Which of the 15 crystals of the Cu3Au type has an elastic constant C44 of 75.19 GPa, within 3.00 GPa? We calculate the elastic constant C44 of one candidate after another with EAM in LAMMPS 22 Jul 2025. The following table gives the volume per atom of every candidate, as found in earlier calculations.

```
candidate  volume per atom (Å³)
Ni3Pd                     12.02
TaAg3                     17.10
Ti3Ag                     17.99
Ag3Au                     16.81
Cu3Pd                     12.67
Au3Pb                     20.07
FeCu3                     11.93
Cu3Pt                     11.80
MgPb3                     27.89
Ni3Cu                     11.12
CuAg3                     15.80
FePt3                     13.92
FeAu3                     15.51
Cu3Au                     13.18
AlPt3                     15.01
```

Within crystals of the Cu3Au type, those with a larger volume per atom have in earlier results mostly shown a lower elastic constant C44, so the volume per atom serves as a guide when choosing among the candidates. Beginning with MgPb3, we find an elastic constant C44 of 20.00 GPa. As this falls short, the next choice is Ti3Ag, whose volume per atom of 17.99 Å³ is smaller, and its result is 51.28 GPa. The result is too low, so we pick FePt3, which has a smaller volume per atom of 13.92 Å³. Its calculation gives 101.33 GPa. On a straight line through the last two points, the target corresponds to a volume per atom of about 16.05 Å³. We therefore take CuAg3, whose volume per atom of 15.80 Å³ is the closest left, and obtain 56.81 GPa. The linear estimate from the last two results is a volume per atom of roughly 15.02 Å³. Among those left, AlPt3, at 15.01 Å³, is nearest, and its calculation gives 75.14 GPa. The search is thus finished after five runs, since this crystal is the one we set out to find.